This search looks for the strain along [010] under uniaxial stress that brings the minimum direct gap of SiGeN2O (Cc) to 5.422 eV, to within 0.006 eV, using HSE06@PBE in GPAW. Before these calculations, the crystal structures had been relaxed with a different method, PBEsol. Because runs can only be performed at -2, -1, 0, +1 and +2 %, the question comes down to choosing among these settings.

The first run, at 0 %, gives 5.434 eV. The result lies above the target. To find out which way to go, a second run is made at -2 %, and it gives 5.474 eV. On a linear estimate, the target lies at about +0.6 %. The nearest setting that can be used is +1 %, and it gives 5.402 eV. No available setting delivers the target of 5.422 eV within the tolerance. It lies between the results of the neighbouring settings 0 % and +1 %, of which 0 % is closer at 5.434 eV. Drawing a straight line between those two results suggests the target would be met at around +0.4 %.

For reference, all of these runs are collected here in the sequence in which they were made.

\begin{tabular}{lr}
\hline
strain (\%) & minimum direct gap (eV) \\
\hline
0 & 5.434 \\
-2 & 5.474 \\
1 & 5.402 \\
\hline
\end{tabular}